The task: find the biaxial strain in the (0001) plane at which Mo4SeS7 (P3m1) has a band gap of 0.646 eV, give or take 0.008 eV. Calculations with PBE+D3(BJ), run in GPAW 26.7.0, will answer it. For this question, the allowed settings are -4.5, -3, -1.5 and 0 %. A run at any other setting is not possible.

As a first run, we take −3 %. This gives 0.694 eV. Too high so far. One run is not enough to tell the direction, so the next calculation is at 0 %, giving 0.595 eV.

A straight line through the last two runs reaches the target at about −1.5 %. The nearest available setting is −1.5 %, which gives 0.642 eV. The run at −1.5 % gives 0.642 eV, close enough to 0.646 eV. We can stop here after three runs.